The volume per atom of TaCo6W (P-6m2) is to be brought to 11.588 Å³, within 0.010 Å³, by adjusting the strain along [0001] under uniaxial stress. All runs use PET-OMat-S in UPET. The runs were restricted to -3, -2, -1 and 0 %, and no other settings can be evaluated.

The first run, at 0 %, gives 11.750 Å³. At this stage the result is too high. It is known that stretching a crystal usually gives it more volume. The search therefore moves to -1 %, where the value is 11.687 Å³. From the last two runs, a linear estimate puts the target at approximately -2.6 %. The nearest setting that can be used is -3 %, which gives 11.563 Å³. Since the target falls between the values at -3 % and -1 %, the next run is made at -2 %, between them, and yields 11.625 Å³. The search ends without a suitable setting. Settings -3 % and -2 % are adjacent and bracket the target of 11.588 Å³, but both results fall outside the tolerance. Of the two, -3 % comes closest, at 11.563 Å³. A straight line between them would meet the target near -2.6 %.